# Searching point defects in crystals that contain carbon for a given defect formation energy

Calculations with PBE in Quantum ESPRESSO are run on 14 point defects in crystals that contain carbon in turn. The aim is a defect formation energy of -1.612 eV. The tolerance is 0.300 eV.

Earlier calculations give the outward shift of the neighbours for every candidate. They are listed below.

```
candidate   crystal structure                                                      defect  mean outward shift of neighbours (Å)
Nb8CN7                  P-3m1                   N vacancy (site 2 of 3), cell of 31 atoms                                 0.004
Si5Ge2C3                 P3m1                   C vacancy (site 2 of 3), cell of 29 atoms                                -0.259
B13C2                    R-3m     C-on-B antisite (next to 5 B and 1 C), cell of 30 atoms                                -0.014
Zr3HfCN3                  R3m                  Zr vacancy (site 2 of 3), cell of 31 atoms                                 0.093
Ti2CN                    R-3m          Ti vacancy (next to 3 C and 3 N), cell of 31 atoms                                 0.069
HfSiC2                   P3m1  Si-on-C antisite (next to 1 Hf and 3 Si), cell of 32 atoms                                 0.267
TaNb2WC2                 P3m1                                Ta vacancy, cell of 23 atoms                                 0.051
TiTaCN                 P4/mmm                           C-on-N antisite, cell of 32 atoms                                -0.030
TiTa2Nb2C5                 Cm                  Nb vacancy (site 2 of 2), cell of 29 atoms                                 0.044
ZrSiC2                 Pmc2_1                                Si vacancy, cell of 31 atoms                                 0.013
Ti5CN4                   R-3m                   N vacancy (site 1 of 2), cell of 39 atoms                                 0.062
Nb2VCN2                I4/mmm                                 V vacancy, cell of 29 atoms                                 0.053
Ta2Nb2CN3                P3m1                           N-on-C antisite, cell of 32 atoms                                 0.014
SiC                      P3m1                  Si vacancy (site 2 of 5), cell of 39 atoms                                 0.256
```

In earlier results for point defects in crystals that contain carbon, the outward shift of the neighbours and the defect formation energy mostly rise together. Candidates with a larger outward shift of the neighbours are therefore expected to have a higher defect formation energy. This guides the choice. The search starts with the Zr vacancy in Zr3HfCN3. The result is 4.821 eV. The value is too high. The C vacancy in Si5Ge2C3 is calculated next, because its outward shift of the neighbours of -0.259 Å is smaller. The result is -1.626 eV. This crystal meets the tolerance. The search among candidates is complete.